### Searching crystals that contain gallium for a crystal with a wanted effective hole mass

Among 12 crystals that contain gallium, we look for an effective hole mass of 2.55 mₑ, allowing 0.10 mₑ. Candidates are calculated one after another with RPBE in SIESTA 5.4.2. Structural relaxation was done separately, with PBEsol. From earlier calculations, the candidates have the following values of minimum direct gap.

\begin{tabular}{lr}
\hline
candidate & minimum direct gap (eV) \\
\hline
Al2Ga5As6P (R3m) & 1.2 \\
AlGa5P6 (Pm) & 1.7 \\
Ga5SbP4 (I-4) & 1.7 \\
Ga3In2BN6 (P3m1) & 0.8 \\
AlGa2In2P5 (R3m) & 1.1 \\
YGa3In2N6 (P3m1) & 0.8 \\
ScAl2GaO6 (Pm) & 3.6 \\
Al2Ga3InN6 (Cm) & 2.0 \\
AlGa4InP6 (R3) & 1.5 \\
Al4Ga4Sb3As5 (Pm) & 0.4 \\
Al2GaBiO6 (Pm) & 2.7 \\
AlGa6As4P3 (R3m) & 1.2 \\
\hline
\end{tabular}

We are guided by a trend from earlier results for crystals that contain gallium: a larger minimum direct gap mostly comes with a larger effective hole mass.

Starting with ScAl2GaO6, we obtain an effective hole mass of 3.12 mₑ. The value is above the target. The next candidate should have a smaller minimum direct gap. Al2GaBiO6 has 2.7 eV, and it gives 2.61 mₑ. That matches the target of 2.55 mₑ, so this is the crystal sought.